# NbWTe2Se2 (P3m1): biaxial strain in the (0001) plane required for a given density of states near the Fermi level

At which biaxial strain in the (0001) plane does the density of states near the Fermi level of NbWTe2Se2 (P3m1) come to 0.66 states/eV per atom, within 0.01 states/eV per atom? This is determined by calculations with LDA in PySCF. The crystal structures were relaxed with PBE+D3(BJ) beforehand. Calculations are restricted to the settings -3, -2, -1 and 0 %.

The first run, at 0 %, gives 0.56 states/eV per atom. With −2 %, the next run gives 0.66 states/eV per atom. This follows from the first run, which used the outermost setting and returned a value that was too low, so only one side of the range was left to search. That meets the target of 0.66 states/eV per atom within the set tolerance, so no further runs are needed.